The aim is the biaxial strain in its plane at which MoS2 (single layer) has a maximum zone-centre phonon frequency without LO shift of 475.6 cm⁻¹ (tolerance 0.7 cm⁻¹). Runs were done with PBEsol in GPAW. There are no runs outside -1.6, -0.8, 0, +0.8 and +1.6 %, so intermediate settings cannot be checked.

Starting at 0 % gives 472.4 cm⁻¹. Too low. With a single point the direction is unknown, so a second run at +1.6 %: 465.0 cm⁻¹. The last two runs, joined by a straight line, reach the target at roughly -0.69 %. At -0.8 %, the nearest possible setting, the result is 475.7 cm⁻¹. That is close enough to 475.6 cm⁻¹ to be within the tolerance, so no further runs are needed.